Among 15 crystals that contain mercury, which reaches a formation energy of -1.573 eV/atom to within 0.070 eV/atom? Calculations with VASP 6.6.1 at the PBE level, one crystal at a time, decide it. Known values of the mean atomic mass for the candidates:

```
candidate          mean atomic mass (u)
HgPtO2 (R-3m)                    106.92
Mg4Hg3O7 (R-3m)                   57.93
Hg7SeS6 (R3m)                    119.68
MgHg3Sn2Se8 (C2)                 106.80
HgSnCO (R3m)                      86.83
Ca2Hg2SbAs (P4mm)                113.00
CaMg2HgSe4 (R3m)                  75.65
CdHgSeS (P222)                   106.01
Mg2ZnHgO4 (Imm2)                  47.32
ZnIn4HgO8 (F-43m)                 60.95
HgPbTeSe (Pmm2)                  153.59
CuHg2Ru (P4/mmm)                 141.45
Zn2HgSeS2 (P3m1)                  79.07
Hg2SeS (Cm)                      128.05
RbHg4As3 (P4/mmm)                139.07
```

Following earlier results for crystals that contain mercury, in which a higher mean atomic mass mostly came with a higher formation energy, the choice is made accordingly. First up is Zn2HgSeS2: -0.524 eV/atom. Above the target, hence Mg2ZnHgO4 next, whose mean atomic mass of 47.32 u is lower. Result: -1.618 eV/atom. The target, -1.573 eV/atom, is met within tolerance, so the search ends with this crystal after two runs.